### Search among phosphorus-doped crystals for a target substitution energy

Among 9 phosphorus-doped crystals, one with a substitution energy of 2.51 eV is sought. The tolerance is 0.10 eV. Calculations use r2SCAN in VASP and cover one candidate per run. For each candidate, the change in volume per atom was calculated earlier. The table below collects these values.

| candidate | crystal structure | defect | change in volume (%) |
|---|---|---|---|
| Si11Sn | P3m1 | P-doped, cell of 48 atoms | -0.524 |
| Si3As4 | P-43m | P-doped, cell of 28 atoms | -0.864 |
| Rh3Sn2S2 | R-3m | P-doped, cell of 28 atoms | -0.248 |
| Zn6SeS5 | P3m1 | P-doped, cell of 48 atoms | 0.044 |
| Zr2HfCN2 | P-3m1 | P-doped, cell of 24 atoms | 3.477 |
| AlGa4Sb5 | Cm | P-doped, cell of 30 atoms | -2.352 |
| Mg4Te3Se | P-4m2 | P-doped, cell of 32 atoms | -0.306 |
| In2SbAs | I-42d | P-doped, cell of 32 atoms | -0.757 |
| ZnCdO2 | P3m1 | P-doped, cell of 32 atoms | 3.338 |

Guide for the search: earlier results for phosphorus-doped crystals. In these, the substitution energy is mostly higher where the change in volume per atom is larger. The first candidate is P-doped AlGa4Sb5. Its substitution energy comes out as -0.32 eV. The value lies below the target. So the next candidate should have a larger change in volume per atom. P-doped Zn6SeS5 is chosen, at 0.044 %. Its result is 2.56 eV. The tolerance is met. This crystal is the result of the search.